### Finding the strain along [0001] under uniaxial stress that gives Al3Ni2 (P-3m1) a target density

This search asks which strain along [0001] under uniaxial stress gives Al3Ni2 (P-3m1) a density of 4.80 g/cm³, within 0.01 g/cm³. The calculations are done with PBEsol in the unnamed plane-wave code. Runs can be done at 0, +1, +2 and +3 %, but not at any setting in between or beyond.

We start at 0 % and get 4.88 g/cm³. The current result is too high. Given that stretching a crystal usually lowers its density, the setting +2 % is the sensible next step, and it yields 4.82 g/cm³.

A linear estimate from the last two runs points to about +2.7 %. We use +3 %, the nearest setting we can run, and obtain 4.79 g/cm³. That is close enough to the target of 4.80 g/cm³, so the search ends after three runs.